The question here is at which biaxial strain in the (10-10) plane the mean nearest-neighbour distance of Ti4ZnGeC2 (P-6m2) reaches 2.292 Å, within 0.001 Å. I answered it with PBE calculations in Quantum ESPRESSO 7.5. Keep in mind that we can run it at -1, 0, +1 and +2 %, and at no other setting.

I started at 0 %, which gave 2.289 Å. Up to now the value is too low. It is known that stretching a crystal usually moves its atoms apart. Following that, the search moves on to +1 %, where the result is 2.292 Å. That meets the target within the tolerance, so there was no need to go further. In all, the search used two runs.